Picking a crystal by its minimum direct gap from crystals that contain oxygen

Suppose we need a minimum direct gap of 3.89 eV, within 0.09 eV, and have 15 crystals that contain oxygen to choose from. Using G0W0@PBE in VASP, we calculate the minimum direct gap of one candidate after another. The crystal structures were relaxed beforehand with another method, r2SCAN.

The mean atomic mass of every candidate is already known:

```
candidate,mean atomic mass (u)
HfSiO4 (P-4m2),45.10
ZrO2 (Pca2_1),41.07
BaZrO3 (cubic perovskite),55.31
MgTiO3 (P4mm),24.03
ScGaO3 (P6_3/mmc),32.54
La2MgO4 (I4/mmm),52.30
BaO2 (I4/mmm),56.44
HfZn2SnO6 (R3),52.40
SrTi2PbO6 (P4/mmm),48.65
ZrO2 (fluorite),41.07
Ba2HfTiO6 (Fm-3m),59.70
TaClO2 (P4/mmm),62.10
Ca2H3NO6 (P-62m),16.10
GaInCu2O4 (P-3m1),46.95
Zr3TiO8 (Amm2),37.46
```

For crystals that contain oxygen, earlier results suggest that the minimum direct gap is mostly smaller when the mean atomic mass is higher. We let this guide the search. Starting with ZrO2 (fluorite), we get a minimum direct gap of 5.12 eV. This lies above the target. A crystal with a higher mean atomic mass comes next, namely BaO2 (56.44 u), and the result is 3.92 eV. This crystal meets the target within the tolerance, and the search ends after two runs.